Using Quantum ESPRESSO with PBE, we search for the share of As replaced by P that brings the lattice parameter b of FeAs2 (Pnnm) to 5.968 Å within 0.004 Å. Calculations are available only at 0, 6.25, 12.5 and 25 %.

A first calculation at 12.5 % yields 5.960 Å. A second point is needed, as the value is too low and its trend unknown. At 25 %, it is 5.916 Å. The direction was wrong. On the opposite side, at 0 %, the result is 6.000 Å. Bracketed by 0 % and 12.5 %, the target calls for a run at 6.25 %, which yields 5.979 Å. No available setting reaches the target of 5.968 Å within tolerance. The results for the neighbours 6.25 % and 12.5 % lie on either side, with 12.5 % closest at 5.960 Å. A straight line between them meets the target at about 9.9 %.

Runs are summarized below in the sequence in which they were carried out.

| share replaced (%) | b (Å) |
|---|---|
| 12.5 | 5.960 |
| 25 | 5.916 |
| 0 | 6.000 |
| 6.25 | 5.979 |